We sought to identify which of 12 crystals that contain strontium has a band gap of 0.90 eV, to within 0.10 eV, by calculating the band gap of one candidate at a time with optB88-vdW in CP2K. The geometries were taken from earlier relaxations performed with PBEsol.

The mean atomic mass, which is already known for every candidate, is listed below.

| candidate | structure | mean atomic mass (u) |
|---|---|---|
| SrCa3Zn2N4 | Amm2 | 39.46 |
| SrCu2Se2 | I4/mmm | 74.53 |
| Sr2ZnWO6 | P2_1/c | 52.05 |
| SrHfRu4Si4 | C2/m | 78.27 |
| Sr4LiMg | I422 | 63.62 |
| Sr3CaZn2N4 | Amm2 | 48.97 |
| SrHfO3 | cubic perovskite | 62.82 |
| SrHfBiSb | R3m | 149.21 |
| Ba2SrAl3Si3H3 | R3 | 44.21 |
| SrCd2Ge2 | I4/mmm | 91.54 |
| SrAlGeH | P3m1 | 47.06 |
| SrGa2Cd2 | I4/mmm | 90.38 |

Earlier data for crystals that contain strontium suggest that the mean atomic mass and the band gap vary in opposite directions: where the mean atomic mass is higher, the band gap is mostly smaller. The choice of candidates followed this pattern.

1. For the first candidate, SrAlGeH, the calculation gave 0.68 eV.
2. To raise the value, a candidate with a lower mean atomic mass was selected. Ba2SrAl3Si3H3, with 44.21 u, gave 0.82 eV.

As the value lies within the tolerance, this is the crystal sought, found after two runs.